Among 10 crystals of space group P4mm that contain copper, we look for a minimum optical phonon frequency of 135 cm⁻¹. A deviation of up to 2 cm⁻¹ is accepted. Candidates are calculated one by one with PBE, using VASP. The mean atomic mass is already known for each candidate. The table lists it.

\begin{tabular}{lr}
\hline
candidate & mean atomic mass (u) \\
\hline
HfAlCu2 & 83 \\
TiAlCoCu & 49 \\
MnAlInCu & 65 \\
TiTaCuRu & 98 \\
TiAlNiCu & 49 \\
TaAlCu2 & 84 \\
TiZnNiCu & 59 \\
TiAlCu2 & 50 \\
MnAlCoCu & 51 \\
AlCoCuPt & 86 \\
\hline
\end{tabular}

In crystals of space group P4mm that contain copper, mean atomic mass and minimum optical phonon frequency mostly move in opposite directions: a higher mean atomic mass goes with a lower minimum optical phonon frequency. Earlier results show this, and we use it here.

1. We start with TiAlNiCu. The result is 145 cm⁻¹.
2. Above the target. Next candidate: TiZnNiCu, with a higher mean atomic mass of 59 u. Result: 136 cm⁻¹.

So this is the crystal we were looking for.